Which of the crystals of space group Pm that contain germanium has the density we want

We have 9 crystals of space group Pm that contain germanium and want the one whose density is 7.8 g/cm³, within 0.2 g/cm³. Each candidate gets its own PBE calculation in the unnamed code, one after another.

The table below gives the mean atomic mass, which we already have for each candidate.

\begin{tabular}{lr}
\hline
candidate & mean atomic mass (u) \\
\hline
Pd4Si3Ge & 72.82 \\
Ge3SnC4 & 48.08 \\
NiPdSi4Ge2 & 52.84 \\
TaSi3Ge2C2 & 54.31 \\
Pt8Si7Ge & 114.37 \\
PdPt3Si3Ge & 106.07 \\
Pt5RuSi5Ge & 107.46 \\
Co5Ni3Si3Ge5 & 57.38 \\
Zr2Mo2Si3Ge & 66.40 \\
\hline
\end{tabular}

We lean on earlier results for crystals of space group Pm that contain germanium here, which show that those with a higher mean atomic mass mostly also have a higher density.

1. First up is NiPdSi4Ge2, which gives 5.2 g/cm³.
2. The value is too low. The next choice is therefore Pd4Si3Ge, which has a higher mean atomic mass of 72.82 u, and its result is 7.8 g/cm³.

That matches the target of 7.8 g/cm³, so this is the crystal the search was after.